**Screening crystals of space group I-42m that contain oxygen for a given Debye temperature**

The task is to find, among 12 crystals of space group I-42m that contain oxygen, a crystal whose Debye temperature is 660.28 K within 20.00 K. Calculations with MACE-MPA-0 in MACE treat one candidate after another. For every candidate, the mean atomic mass is known in advance:

```
candidate   mean atomic mass (u)
Be3HgO4                    36.45
CaZn3O4                    37.53
Pd4Se3O                    84.82
Ba6AlGaO10                 60.04
MgBe3O4                    14.42
Cs3NbO8                    51.64
ZnBe3O4                    19.55
Zn2AgBO4                   39.18
Be3CdO4                    25.43
Pd4SeO3                    69.08
Ba6SiGeO10                 60.26
Zn3CdO4                    46.57
```

The choice of candidate follows a pattern seen earlier for crystals of space group I-42m that contain oxygen. Where the mean atomic mass is higher, the Debye temperature is mostly lower.

Starting with Pd4Se3O, we obtain a Debye temperature of 175.31 K. This is too low, so a crystal with a lower mean atomic mass is next: Zn2AgBO4, with 39.18 u. It gives 435.34 K. The result is below the target. We turn to ZnBe3O4, whose mean atomic mass is lower at 19.55 u, and obtain 831.99 K. Based on a straight line through the last two values, the target lies at a mean atomic mass of approximately 28.05 u. The closest candidate not yet calculated is Be3CdO4, at 25.43 u, and its result is 649.93 K. That settles the search: this crystal is the one wanted.